Among 9 crystals that contain lithium, a crystal with a density of 10.1 g/cm³ within 0.1 g/cm³ is sought. The density is calculated for one candidate at a time, with PBE in VASP. Known values of mean atomic mass for all candidates are given in the following table.

| candidate | mean atomic mass (u) |
|---|---|
| LiSe6 (Pm-3m) | 68.7 |
| LiF2 (Pmn2_1) | 15.0 |
| Li3Y (P6_3/mmc) | 27.4 |
| LiBC3 (I4mm) | 10.8 |
| LiY (CsCl type) | 47.9 |
| Li4Si (R3m) | 11.2 |
| LiHg2 (CdI2 type) | 136.0 |
| LiCl (Pm-3n) | 21.2 |
| LiBe (P-1) | 8.0 |

A trend is known from earlier results for crystals that contain lithium: a higher mean atomic mass mostly goes with a higher density. It is applied here to guide the choice.

For Li4Si, the first candidate, a density of 1.2 g/cm³ is obtained. A higher mean atomic mass is sought because the last value is too low. The candidate LiHg2 (136.0 u) is taken and gives 10.1 g/cm³. This result is close enough to 10.1 g/cm³, and the crystal is taken as the one sought. In total, two runs were made.